Using PBEsol in VASP, we look for the biaxial strain in the (001) plane that brings the density of Ta2NbN3 (Imm2) to 12.208 g/cm³, allowing a tolerance of 0.030 g/cm³. It should be kept in mind that the calculations were restricted to -1.2, 0, +1.2 and +2.4 %.

The search opens with a run at +1.2 %, which gives 12.040 g/cm³. The current value is too low, and the physics offers a clear guide here: stretching a crystal usually lowers its density. Following this, the search turns to -1.2 %, where the value is 12.418 g/cm³.

A linear estimate from the last two results places the target near +0.1 %. We therefore run at 0 %, the closest available setting, and obtain 12.228 g/cm³. That result is close enough to the target, so no further runs are needed. In total the search took three runs.